Among 10 crystals of two elements, find one with a refractive index of 2.8 (tolerance 0.1). Calculations: RPBE+D3 in VASP, one candidate per run. The band gap of every candidate is already known from previous calculations:

```json
[
  {"candidate": "AlP", "structure": "zinc blende", "band gap (eV)": 1.681},
  {"candidate": "LiBr", "structure": "rock salt", "band gap (eV)": 5.170},
  {"candidate": "LiBr", "structure": "NiAs type", "band gap (eV)": 5.049},
  {"candidate": "Li2Te", "structure": "antifluorite", "band gap (eV)": 2.579},
  {"candidate": "LiF", "structure": "rock salt", "band gap (eV)": 9.044},
  {"candidate": "LiCl", "structure": "NiAs type", "band gap (eV)": 6.401},
  {"candidate": "LiCl", "structure": "rock salt", "band gap (eV)": 6.510},
  {"candidate": "LiI", "structure": "NiAs type", "band gap (eV)": 4.383},
  {"candidate": "Li2Se", "structure": "antifluorite", "band gap (eV)": 3.075},
  {"candidate": "CdCl2", "structure": "R-3m", "band gap (eV)": 3.539}
]
```

The choice uses a trend from earlier results for crystals of two elements: where the band gap is larger, the refractive index is mostly lower. First candidate LiBr (NiAs type), result 1.8. Fell short. Next, AlP, whose band gap is smaller at 1.681 eV, gives 2.8. This crystal fits, so the search stops.